## Finding the shear strain between [001] and [110] that gives Li3Sb (Fm-3m) the desired mean nearest-neighbour distance

The aim here is to find the shear strain between [001] and [110] at which the mean nearest-neighbour distance of Li3Sb (Fm-3m) reaches 2.8137 Å within 0.0040 Å, using r2SCAN calculations in GPAW 26.7.0. Runs are available at 0, +1.8, +3.6 and +5.4 % and at no other settings, which means the setting in question can only be one of these.

A first calculation at +3.6 % yields 2.7908 Å.

Since the value is too low and one run cannot indicate the direction, a second calculation is carried out at +5.4 %, with a result of 2.7660 Å.

Drawing a straight line through the two most recent points puts the target at roughly +1.9 %, and the run at +1.8 %, the nearest available setting, yields 2.8161 Å.

The result is within the tolerance of the target, which concludes the search.